The question is which of 11 crystals of 5 elements has a minimum direct gap of 5.510 eV, within 0.200 eV. The minimum direct gap is calculated for one candidate at a time with HSE06 in VASP 6.6.1. The geometries used here come from an earlier relaxation with PBEsol.

For all candidates the mean atomic mass is known in advance, as shown in the following table.

<table>
<tr><th>candidate</th><th>structure</th><th>mean atomic mass (u)</th></tr>
<tr><td>SrMgHfTiO6</td><td>F-43m</td><td>43</td></tr>
<tr><td>KBe2BO3F2</td><td>R32</td><td>17</td></tr>
<tr><td>Sc2AlGa3PN5</td><td>P3</td><td>36</td></tr>
<tr><td>YScAl2In2N6</td><td>P3m1</td><td>42</td></tr>
<tr><td>NaLiLa2Ti4O12</td><td>P1</td><td>35</td></tr>
<tr><td>Na2BH4ClO4</td><td>P4/nmm</td><td>13</td></tr>
<tr><td>KBe2BO3F2</td><td>R-3c</td><td>17</td></tr>
<tr><td>K2Li8NbSbO10</td><td>P1</td><td>23</td></tr>
<tr><td>CdCu4HgSi2Se8</td><td>Pm</td><td>78</td></tr>
<tr><td>Li4ZrTiSi2O10</td><td>P4mm</td><td>21</td></tr>
<tr><td>HfTiSiGeO8</td><td>I-4m2</td><td>38</td></tr>
</table>

Among crystals of 5 elements, earlier results indicate that a higher mean atomic mass usually goes with a smaller minimum direct gap. That trend is used to guide the search.

The first candidate is Na2BH4ClO4, and its minimum direct gap comes out at 6.692 eV. As the result lies above the target, the search continues with K2Li8NbSbO10, where the mean atomic mass is higher at 23 u, and obtains 5.383 eV. This crystal fits the requirement, so no further candidates need to be checked.